### Setting the density of CsPbF3 (cubic perovskite) by variation of biaxial strain in the (001) plane

Target for this series: a density of 5.69 g/cm³ for CsPbF3 (cubic perovskite), within 0.01 g/cm³, by adjusting the biaxial strain in the (001) plane. Calculations are done with MACE-MPA-0 in MACE 0.3.16. It should be recorded that runs were possible at -1.5, -0.75, 0, +0.75 and +1.5 % and at no other settings.

The series began at +1.5 %, with a result of 5.45 g/cm³. Given that stretching a crystal usually lowers its density, a value that is too low indicates on which side the next setting should lie. Accordingly, +0.75 % was chosen and gave 5.51 g/cm³. A linear estimate from the last two results places the target near -1.50 %. The run at -1.5 %, the closest setting available, gave 5.71 g/cm³. The target is enclosed by the runs at -1.5 % and +0.75 %. A run at 0 %, which lies between them, gave 5.57 g/cm³. The runs at -1.5 % and 0 % fall on either side of the target. The next calculation, at -0.75 %, gave 5.64 g/cm³. The target of 5.69 g/cm³ is bracketed by the results for -1.5 % and -0.75 %, which are neighbours among the available settings. Both miss the tolerance, so no setting is accepted. The result for -1.5 % is the closest, at 5.71 g/cm³. By linear interpolation the target would be reached at about -1.29 %.